The goal: among 9 crystals that contain gallium, find a band gap of 1.785 eV. Within 0.080 eV is fine. The band gap comes from r2SCAN, run in GPAW, candidate by candidate. One thing to know: the crystal structures came from an earlier relaxation with PBE.

What we know going in is the mean atomic mass of every candidate:

```
candidate              mean atomic mass (u)
GaCuAsBr (I2_12_12_1)                    72
GaIn2P3 (P3m1)                           65
GaInAsN (R3m)                            68
GaAuAsP (R3m)                            93
GaAlP2 (F-43m)                           40
AlGaSbAs (Pmm2)                          73
AlGa2SbN2 (Cm)                           53
Ga2Ge2O7 (C2/c)                          36
Al2GaAsP2 (Imm2)                         43
```

We look at earlier results for crystals that contain gallium. Those with a higher mean atomic mass mostly show a smaller band gap. So we choose with that in mind.

1. Let's begin with GaCuAsBr. We get 0.352 eV.
2. Below target. Next is Al2GaAsP2, whose mean atomic mass is lower, at 43 u. We get 1.815 eV.

That is within the tolerance of the target. So we have found it, after two runs.